**Screening films with (0001) faces for a target surface energy**

The task is to find which of 12 films with (0001) faces has a surface energy of 0.48 J/m², within 0.07 J/m². The surface energy is calculated for one candidate at a time with PBEsol in VASP.

The table below lists the mean nearest-neighbour distance of each candidate, taken from earlier calculations.

| candidate | crystal structure | film | mean nearest-neighbour distance (Å) |
|---|---|---|---|
| MgCd3(0001) | P6_3/mmc | 10.0 Å | 3.060 |
| Co2Ni(0001) | CdI2 type | 6.0 Å | 2.433 |
| Al3Ni2(0001) | P-3m1 | 14.6 Å | 2.415 |
| Ag3Au(0001) | P6_3/mmc | 11.8 Å | 2.860 |
| Ag(0001) | R-3m | 21.3 Å | 2.850 |
| Al2O3(0001) | P3_121 | 8.3 Å | 1.710 |
| Rh(0001) | hcp | 4.4 Å | 2.599 |
| LiFe6Ge4(0001) | R-3m | 6.4 Å | 2.462 |
| GeO2(0001) | P3_121 | 5.7 Å | 1.700 |
| BaSn3(0001) | P6_3/mmc | 5.4 Å | 3.193 |
| WPb2(0001) | P6_222 | 12.6 Å | 2.858 |
| RbSn3(0001) | P6_3/mmc | 10.7 Å | 3.209 |

Earlier results for films with (0001) faces show that those with a larger mean nearest-neighbour distance mostly have a lower surface energy. This guides the choice of candidates. The first candidate is Al3Ni2(0001), with a calculated surface energy of 1.86 J/m². With the value too high, the next choice is BaSn3(0001), whose mean nearest-neighbour distance of 3.193 Å is larger. The calculation gives 0.50 J/m². This meets the target within the tolerance, and the crystal sought is thus identified.